The task is to find the share of In replaced by Al at which GaIn2As3 (Imm2) has a mean nearest-neighbour distance of 2.530 Å, within 0.004 Å. The runs use PET-OMat-S in UPET. The set of possible settings is fixed. It consists of 0, 25, 50, 75 and 100 %.

The first run is at 100 %. It gives 2.483 Å. A value that is too low at an end setting leaves one direction open. The search takes that direction. 75 % gives 2.494 Å. Go further in the same direction. At 50 %, the result is 2.511 Å. A straight line through the last two runs reaches the target at about 22 %. The nearest available setting is 25 %. It gives 2.532 Å. This lies within the tolerance. The search ends.